Screening point defects in crystals that contain gallium by maximum gap near the Fermi level

Which of these 9 point defects in crystals that contain gallium has a maximum gap near the Fermi level of 2.720 eV, within 0.090 eV? I calculate the maximum gap near the Fermi level one candidate at a time, with PBEsol in Quantum ESPRESSO 7.5.

Earlier calculations give the change in volume per atom of each candidate:

\begin{tabular}{lrrr}
\hline
candidate & crystal structure & defect & change in volume (\%) \\
\hline
GaInO3 & P6\_3/mmc & 5.56\% F & 2.1 \\
Al3GaO6 & R3 & Hg-doped, cell of 40 atoms & 2.7 \\
Al2Ga3N5 & Cm & 20\% O & 4.1 \\
AlGaInP3 & Imm2 & Sb-doped, cell of 30 atoms & 2.2 \\
Al3Ga2InN6 & P3m1 & Ge-doped, cell of 36 atoms & 0.8 \\
Ga4In2As5P & Pmm2 & Zn-doped, cell of 24 atoms & -0.4 \\
GaP & zinc blende & Se-doped, cell of 32 atoms & 1.0 \\
Sc4Ga2InN7 & I4mm & 7.14\% O & 0.4 \\
GaN & wurtzite & S-doped, −0.75\% biaxial strain in the (0001) plane, cell of 36 atoms & 2.4 \\
\hline
\end{tabular}

My choice follows earlier results for point defects in crystals that contain gallium, in which the maximum gap near the Fermi level is mostly larger where the change in volume per atom is larger.

First candidate: Sc4Ga2InN7 with 7.14% O. Result: 0.491 eV. Too low a result was obtained, and the next candidate, Hg-doped Al3GaO6, was picked for its larger change in volume per atom of 2.7 %. Its result is 3.306 eV. A straight line through the last two results puts the target at a change in volume per atom of about 2.2 %. Of those left, Sb-doped AlGaInP3 comes nearest, at 2.2 %. It gives 1.297 eV. Linear estimate: the target lies near a change in volume per atom of 2.6 %. The closest remaining candidate is S-doped GaN (2.4 %), which gives 1.704 eV. I found no match. From the results so far and the rule behind the search, the crystal I want should have a change in volume per atom between 2.4 % and 2.7 %, but none of the untried candidates falls in that range. The closest was Hg-doped Al3GaO6, at 3.306 eV.